## Search of crystals of three elements for a set value of minimum direct gap

Which of 11 crystals of three elements has a minimum direct gap of 3.622 eV, within 0.090 eV? To answer this, the minimum direct gap is calculated for one candidate at a time with LDA in CP2K. All crystal structures were relaxed beforehand with PBEsol. Known values of mean atomic mass for the candidates are as follows.

| candidate | structure | mean atomic mass (u) |
|---|---|---|
| Sc2AlN3 | P-3m1 | 26.5 |
| Pb5Te2Se3 | C2/m | 152.8 |
| Ge2Bi2Te5 | Cm | 133.5 |
| AlGa2N3 | P3m1 | 34.7 |
| ZrTi3O8 | C222 | 30.2 |
| Pb5Se2S3 | R-3m | 129.0 |
| AlInO3 | P6_3/mmc | 38.0 |
| Zn4CdSe5 | R3m | 76.9 |
| MgCr2O4 | I4_1/amd | 27.5 |
| Ca3MgO4 | P4/mmm | 26.1 |
| Pb3SeS2 | P31m | 127.4 |

The choice is guided by earlier results for crystals of three elements: within that group, those with a higher mean atomic mass mostly show a smaller minimum direct gap. The first calculation, for Pb5Te2Se3, yields 0.344 eV. The value is too low. A crystal with a lower mean atomic mass is taken next, Ca3MgO4 (26.1 u), and gives 3.648 eV. The search therefore ends here, after two runs, with this crystal as the answer.